Value of biaxial strain in the (0001) plane giving a required mean nearest-neighbour distance for In2TeC (R3m)

Sought: the biaxial strain in the (0001) plane at which In2TeC (R3m) has a mean nearest-neighbour distance of 2.3658 Å, within 0.0006 Å. Calculated with PBEsol in VASP. The settings open to calculation are 0, +0.5, +1 and +1.5 %, and no others.

The first run, at 0 %, gives 2.3617 Å. So far the result is too low, and because stretching a crystal usually moves its atoms apart, the search moves to +1 %: 2.3691 Å. By a straight line through the last two runs, the target lies near +0.55 %. At +0.5 %, the nearest available setting, the result is 2.3655 Å. This is within the tolerance. The search is complete after three runs.

All runs described above are listed below in the order in which they were made.

| strain (%) | mean nearest-neighbour distance (Å) |
|---|---|
| 0 | 2.3617 |
| 1 | 2.3691 |
| 0.5 | 2.3655 |